Calculations with LDA in GPAW 26.7.0 are used to identify which of 12 crystals of space group P3m1 that contain tin reaches a formation energy of 0.164 eV/atom, within 0.040 eV/atom. The candidates are treated one at a time.

The table below lists the candidates together with their mean nearest-neighbour distance, as obtained in earlier calculations.

| candidate | mean nearest-neighbour distance (Å) |
|---|---|
| GeSn | 2.5968 |
| Ge6SnPb | 2.5082 |
| InAuPdSn | 2.7088 |
| Sn2Se3S | 2.6568 |
| Ge6SnC | 2.2894 |
| SnPbCS | 2.3773 |
| Si2Ge3Sn | 2.4165 |
| SiSnPb2 | 2.7066 |
| TiSn4SeS9 | 2.5295 |
| Ge7Sn | 2.4625 |
| TiSnSe4 | 2.6044 |
| CoCuPdSn | 2.4081 |

Earlier results for crystals of space group P3m1 that contain tin show that those with a larger mean nearest-neighbour distance mostly have a lower formation energy, and this guides the choice among the candidates. Beginning with SnPbCS, the formation energy is found to be 0.480 eV/atom. The result exceeds the target, and the search turns to a larger mean nearest-neighbour distance. The choice is Ge7Sn, at 2.4625 Å, which yields 0.037 eV/atom. The target should lie near a mean nearest-neighbour distance of 2.4381 Å, by a straight line through the last two results. Si2Ge3Sn has 2.4165 Å, the nearest value left. The calculation gives 0.071 eV/atom. The result falls short of the target, and the search turns to a smaller mean nearest-neighbour distance. The choice is CoCuPdSn, at 2.4081 Å, which yields 0.156 eV/atom. This crystal is therefore the one sought, and the search ends here.